Aim of this experiment: find the pressure that brings the density of Li3Sb (Fm-3m) to 3.615 g/cm³ (tolerance 0.020 g/cm³). Method: PBE, as implemented in VASP. Keep in mind that calculations are possible at 0, 1.5, 3 and 4.5 GPa and at no other settings.

We begin with 0 GPa, which yields 3.349 g/cm³. Known from physics: pressure raises the density. With the current value too low, the search moves to 1.5 GPa and obtains 3.494 g/cm³. A straight line through the last two runs reaches the target at about 2.8 GPa. The nearest available setting is 3 GPa, which gives 3.625 g/cm³. That is close enough to the target, and no further run is needed.